**Which of the crystals of space group Pmn2_1 that contain arsenic has the wanted lattice parameter a**

Which of 9 crystals of space group Pmn2_1 that contain arsenic has a lattice parameter a of 3.9882 Å, within 0.0200 Å? The lattice parameter a is calculated for one candidate at a time. The calculations use LDA in CP2K.

The table below shows the known mean atomic mass of each candidate.

```
candidate   mean atomic mass (u)
GaInAsP                       73
Ga2AsP                        61
GaIn2Sb2As                   103
GaAlAs2                       62
FeSbAs                        84
Al3AsP2                       36
Al2SbAs                       63
ZnNiAs2Te2                    88
Zr2SiAs                       71
```

Earlier results cover crystals of space group Pmn2_1 that contain arsenic. In them, the lattice parameter a is mostly larger where the mean atomic mass is higher. This helps decide which candidate to try.

The first calculation is for Al2SbAs. It gives a lattice parameter a of 4.1515 Å. That is too high. So the next crystal should have a lower mean atomic mass. The choice is Ga2AsP, with a mean atomic mass of 61 u. It gives 3.8991 Å. Too low. The next candidate needs a higher mean atomic mass. That is GaAlAs2, at 62 u. Its result is 3.9812 Å. The value lies within the tolerance. The crystal we wanted has been found.